Using UPET at the PET-OMAD-S level, we search for the biaxial strain in the (0001) plane at which GaInAs2 (R3m) attains a mean nearest-neighbour distance of 2.489 Å, to within 0.001 Å. The settings considered here are limited to -1.5, -1, -0.5 and 0 %.

The first calculation, at 0 %, gives 2.502 Å. The result to date is too high. It is established that stretching a crystal usually moves its atoms apart, so the search continues with −1 %, for which a value of 2.493 Å is obtained. The last two runs, joined by a straight line, indicate a setting of about −1.44 %. The nearest available choice is −1.5 %, returning 2.489 Å. The result agrees with 2.489 Å to within the tolerance, so the search ends here, after three runs in total.